Which of 14 crystals of space group P4/mbm has a band gap on the k-point mesh of 2.7 eV, within 0.1 eV? The band gap on the k-point mesh is calculated for one candidate at a time with PBE+U in VASP. Gaps under 0.1 eV are given as zero. The mean atomic mass is known for all candidates and is given below.

| candidate | mean atomic mass (u) |
|---|---|
| LiEu2Ge2 | 91.22 |
| Cs2KCrF7 | 44.54 |
| KNa2NiF5 | 26.53 |
| RbNa2NiF5 | 31.68 |
| RbK2CoF5 | 35.29 |
| BaGd2PbO5 | 82.11 |
| Eu2Pd2Sn | 127.09 |
| Gd5Ge2B8 | 67.87 |
| Gd2Pd2Pb | 146.91 |
| Cs3CrF7 | 53.06 |
| CsNa2NiF5 | 36.95 |
| K3MnF7 | 27.75 |
| RbK2FeF5 | 34.94 |
| Cs2RbNiF5 | 56.11 |

To decide which candidate to try, we use what is known about crystals of space group P4/mbm. Earlier results show that those with a higher mean atomic mass mostly have a smaller band gap on the k-point mesh.

1. First, Cs2KCrF7 is calculated. The result is a band gap on the k-point mesh of 0.8 eV.
2. This is too low, so the next candidate should have a lower mean atomic mass. We take KNa2NiF5, whose mean atomic mass is 26.53 u. It gives 3.1 eV.
3. Linear estimate: a mean atomic mass of about 29.66 u. Nearest candidate left: K3MnF7, with 27.75 u. Result: 1.8 eV.

The search stops after three runs without a result. According to the results so far and the guiding rule, the mean atomic mass of the wanted crystal should lie between 26.53 u and 27.75 u. No candidate left untried lies within this interval. The closest value came from KNa2NiF5: 3.1 eV.